We want the volume per atom of VCoSi (half-Heusler) to come to 13.35 Å³, give or take 0.02 Å³, and we look for the biaxial strain in the (001) plane that does this. Each run is a PBEsol calculation in the unnamed plane-wave code. The available settings are 0, +1, +2 and +3 %, and no others can be used for a run.

At 0 %, the starting point, the result is 12.85 Å³.

The current value is too low, and since stretching a crystal usually gives it more volume, we choose +2 % for the next run. It yields 13.17 Å³.

The linear estimate from the two latest results is about +3.1 %. The closest setting to that is +3 %, which gives 13.34 Å³.

That is within the tolerance, and the search ends here.